**Searching crystals that contain tin for a target minimum direct gap**

The aim is a minimum direct gap of 5.531 eV, within 0.200 eV, among 11 crystals that contain tin. Each candidate gets its own GLLB-SC calculation in GPAW 26.7.0. Before these calculations, all crystal structures had been relaxed with rev-vdW-DF2. Below, each candidate with its mean atomic mass, which is known beforehand.

```
candidate         mean atomic mass (u)
ZnSnS2 (P-6m2)                   62.05
SnCl2 (Pnma)                     63.20
SnO (Pbcm)                       67.35
SnPbO3 (P4mm)                    74.78
CaSnI2F2 (P4mm)                  75.10
PtSnSe2S2 (P2/m)                 89.31
GeSnPI (Pmn2_1)                  87.30
PtSn3Se8 (C2/m)                  98.58
PtSnSe3S (Pm)                    97.13
ZnSn2F6 (Immm)                   46.31
Ge3SnAsS2Cl (Pm)                 63.89
```

Within crystals that contain tin, earlier results mostly pair a higher mean atomic mass with a smaller minimum direct gap. The selection follows this. For SnO, the first candidate, the calculated minimum direct gap is 3.128 eV. The result lies below the target, so the search moves to a lower mean atomic mass. ZnSnS2, at 62.05 u, gives 1.431 eV. Moving on, since the result for ZnSnS2 went away from the target and does not fit the tendency. The mean atomic mass does not settle everything. With the value too low, ZnSn2F6 comes next for its lower mean atomic mass of 46.31 u, and it gives 5.462 eV. Found it. This crystal meets the tolerance after three runs.